## How I picked one of the crystals that contain caesium for its volume per atom

Which of 13 crystals that contain caesium has a volume per atom of 20.21 Å³, within 0.80 Å³? I worked through them one at a time with PBEsol calculations in GPAW 26.7.0.

These are the candidates and their mean atomic mass, which I already had.

```
candidate               mean atomic mass (u)
Cs2SiSe3 (C2/m)                           88
CsRbAu2O4 (Amm2)                          85
CsLaNb2O7 (P4/mmm)                        52
CsGe (Cmcm)                              103
CsRbTlBiCl6 (F-43m)                       84
Cs2SiP2 (Ibam)                            71
Cs3LiGe4 (Pnma)                           87
Cs2AlInBr2Cl4 (I4/mmm)                    71
CsSnIBr2 (P4/mmm)                        108
CsMgSb (P4/nmm)                           93
Cs2PdF6 (Fm-3m)                           54
Cs3TeH (Pm-3m)                           105
Cs2SnF6 (Fm-3m)                           55
```

Earlier results for crystals that contain caesium suggest that the volume per atom is mostly larger when the mean atomic mass is higher. That guided my choice.

I started with CsRbTlBiCl6, which gives 35.76 Å³. Since the value is too high, the next choice is CsLaNb2O7, whose mean atomic mass is lower at 52 u. The result is 15.38 Å³. Fitting a straight line to the last two results, the target should be at a mean atomic mass of roughly 60 u. The closest remaining candidate is Cs2SnF6 (55 u), which gives 21.02 Å³. With the value too high, the next candidate is Cs2PdF6, with a lower mean atomic mass (54 u). It yields 19.93 Å³. So Cs2PdF6, at 19.93 Å³, meets the target of 20.21 Å³ after four runs.